The task is to bring the lattice parameter a of MgSe (zinc blende) to 5.9494 Å, within 0.0100 Å, by changing the share of Se replaced by S. Each run is an HSE06 calculation in VASP 6.6.1. Only a fixed set of settings can be used. These are 0, 25, 50 and 100 %.

The first setting is 100 %. It gives 5.6590 Å. We started at an extreme setting. The value there is too low. This leaves settings on one side only. Next comes 25 %, with a result of 5.8716 Å. This is closer, but still short of the target. The next run is at 0 %, further on. The result is 5.9443 Å. This meets the target. The search is over after three runs.